At which pressure does the lattice parameter a of Zn3Sb2 (Pn-3m) come to 6.32 Å, within 0.01 Å? Calculations with SevenNet-0 in SevenNet answer this. Keep in mind that calculations are possible at 0, 1.5, 3 and 4.5 GPa only.

At 0 GPa, the first run gives 6.38 Å. So far the result is too high, and it is known that pressure usually shortens the lattice parameters. The search therefore continues with 1.5 GPa and obtains 6.32 Å. Since this is within the tolerance, no further runs are needed. In total the search took two runs.